A crystal with a density of 4.019 g/cm³ within 0.300 g/cm³ is sought among 15 crystals of two elements. The calculations, performed one candidate at a time, employ RPBE in SIESTA 5.4.2.

For every candidate, the mean atomic mass is available beforehand and is summarized in the table.

| candidate | structure | mean atomic mass (u) |
|---|---|---|
| KBa3 | P6_3/mmc | 112.77 |
| SrAl4 | I4/mmm | 39.11 |
| PbSe | zinc blende | 143.09 |
| Al2Mo | CdI2 type | 49.97 |
| GaAs | rock salt | 72.32 |
| MgSi3 | P-6m2 | 27.14 |
| RhF3 | R-3c | 39.98 |
| AgAu4 | R-3m | 179.15 |
| Ga2Pt | antifluorite | 111.51 |
| Nb2Ru3 | R-3m | 97.80 |
| Rb5Ag3 | P3m1 | 93.87 |
| GeO2 | P3_221 | 34.88 |
| Si4C | R-3m | 24.87 |
| ZnN2 | I4/mmm | 31.13 |
| NiSi | Pmmn | 43.39 |

Within crystals of two elements, a higher mean atomic mass has mostly been found together with a higher density in previous results, and this observation informs which candidate is examined next.

1. For the first candidate, MgSi3, the calculation yields 2.668 g/cm³.
2. This result is too low, so a crystal with a higher mean atomic mass is chosen next: NiSi, with a mean atomic mass of 43.39 u. It gives 6.037 g/cm³.
3. The linear estimate based on the preceding two results gives a mean atomic mass of roughly 33.66 u. We therefore calculate GeO2 (34.88 u), the closest remaining candidate, and obtain 3.899 g/cm³.

Accordingly, this is the crystal in question, and the search ends here.